Selecting among crystals that contain iridium a crystal with a chosen mean nearest-neighbour distance

In this example we ask which of 11 crystals that contain iridium has a mean nearest-neighbour distance of 2.39 Å, within 0.02 Å. The mean nearest-neighbour distance is calculated for one candidate at a time, using optB86b-vdW in VASP 6.6.1. We already know the mean atomic mass of all candidates. It is listed below.

```
candidate    structure  mean atomic mass (u)
SrIr2      cubic Laves                157.35
IrGe              Pnma                132.43
NbIr            P4/mmm                142.56
LaIr3Pb2        P6/mmm                188.33
CoIr2Si6         P-3m1                 67.99
Li2InIr          F-43m                 80.23
Li2GaIr          F-43m                 68.96
Pt3IrSi4            Pm                111.22
AlIr7            Fm-3m                171.57
NiIrGe2         Pmc2_1                 99.04
AgIrW2            Pmm2                166.94
```

Within crystals that contain iridium, earlier results show that the mean nearest-neighbour distance is mostly larger when the mean atomic mass is higher. This observation guides the choice that follows.

A first calculation is made for NbIr. The result is 2.80 Å. We are above the target, so we look for a lower mean atomic mass. The choice falls on CoIr2Si6, with 67.99 u, which gives 2.38 Å. This meets the target: CoIr2Si6 gives 2.38 Å. The search required two runs.